# Finding the biaxial strain in the (0001) plane that gives CdS (wurtzite) a chosen mean nearest-neighbour distance

The question is which biaxial strain in the (0001) plane brings the mean nearest-neighbour distance of CdS (wurtzite) to 2.5251 Å, within 0.0010 Å. Calculations with LDA in VASP answer it. The available settings are 0, +1.5, +3 and +4.5 %. No others can be run.

The first run, at 0 %, gives 2.4991 Å. The value so far is too low. It is known that stretching a crystal usually moves its atoms apart. This points to +1.5 %. The run there gave 2.5137 Å. The linear estimate from the last two runs is about +2.7 %. The closest setting on offer is +3 %. The result is 2.5221 Å. The last step went the right way, but not far enough. The next run goes further, to +4.5 %. It gives 2.5292 Å. The search ends without a match. The target of 2.5251 Å lies between the results for +3 % and +4.5 %. Both results fall outside the tolerance. +3 % comes closest, with 2.5221 Å. Linear interpolation puts the target at about +3.6 %.